An ionisation energy of 7.28 eV, to within 0.20 eV, is sought among 14 films with (101) faces. One candidate at a time is calculated with HSE06 in the unnamed code.

In the following table, the mean nearest-neighbour distance known from earlier calculations is shown for each candidate.

```json
[
  {"candidate": "CaMoO4(101)", "crystal structure": "I4_1/a", "film": "9.5 Å", "mean nearest-neighbour distance (Å)": 1.85},
  {"candidate": "SrAlGaS4(101)", "crystal structure": "P4/nbm", "film": "9.2 Å", "mean nearest-neighbour distance (Å)": 2.31},
  {"candidate": "SiO2(101)", "crystal structure": "P4_12_12", "film": "8.2 Å", "mean nearest-neighbour distance (Å)": 1.62},
  {"candidate": "SrB2C2(101)", "crystal structure": "I4/mcm", "film": "8.9 Å", "mean nearest-neighbour distance (Å)": 1.73},
  {"candidate": "LaZnPO(101)", "crystal structure": "P4/nmm", "film": "7.3 Å", "mean nearest-neighbour distance (Å)": 2.33},
  {"candidate": "BeO(101)", "crystal structure": "P4_2/mnm", "film": "9.3 Å", "mean nearest-neighbour distance (Å)": 1.56},
  {"candidate": "YVO4(101)", "crystal structure": "I4_1/a", "film": "13.7 Å", "mean nearest-neighbour distance (Å)": 1.79},
  {"candidate": "Sr3Al2O6(101)", "crystal structure": "I4/mmm", "film": "11.0 Å", "mean nearest-neighbour distance (Å)": 2.02},
  {"candidate": "BiVO4(101)", "crystal structure": "I4_1/a", "film": "4.7 Å", "mean nearest-neighbour distance (Å)": 1.76},
  {"candidate": "HfGeO4(101)", "crystal structure": "I4_1/a", "film": "13.2 Å", "mean nearest-neighbour distance (Å)": 1.81},
  {"candidate": "TiO2(101)", "crystal structure": "I4_1/amd", "film": "3.5 Å", "mean nearest-neighbour distance (Å)": 1.82},
  {"candidate": "CaWO4(101)", "crystal structure": "I4_1/a", "film": "4.7 Å", "mean nearest-neighbour distance (Å)": 1.85},
  {"candidate": "HfO2(101)", "crystal structure": "P4_2/nmc", "film": "5.8 Å", "mean nearest-neighbour distance (Å)": 2.09},
  {"candidate": "GeO2(101)", "crystal structure": "P4_12_12", "film": "12.3 Å", "mean nearest-neighbour distance (Å)": 1.76}
]
```

Among films with (101) faces, those with a larger mean nearest-neighbour distance have mostly been found to have a lower ionisation energy. The choice is guided accordingly. Starting with Sr3Al2O6(101), the result is 5.35 eV. Since the result is too low, a smaller mean nearest-neighbour distance is required. The candidate HfGeO4(101) (1.81 Å) gives 7.25 eV. The target is reached with HfGeO4(101), for which 7.25 eV is obtained, after two runs in total.